## Finding the pressure for a set lattice parameter a in Mg2IBr3 (P3m1)

Here, PET-OMat-S+D3(BJ) calculations in UPET 0.3.1 locate the pressure that gives Mg2IBr3 (P3m1) a lattice parameter a of 3.82 Å to within 0.01 Å. Runs are possible at 0, 1, 2 and 3 GPa only.

At 0 GPa, the first calculation gives 3.91 Å. So far the result is too high, and pressure usually shortens the lattice parameters. The next run therefore uses 1 GPa and yields 3.87 Å. The last two runs, joined by a straight line, point to about 2.3 GPa. The search takes 2 GPa, the nearest available, and obtains 3.84 Å. A linear estimate from the last two runs puts the target near 2.7 GPa. The run at 3 GPa, the closest setting available, gives 3.81 Å. The value falls within the tolerance of the target, which ends the search.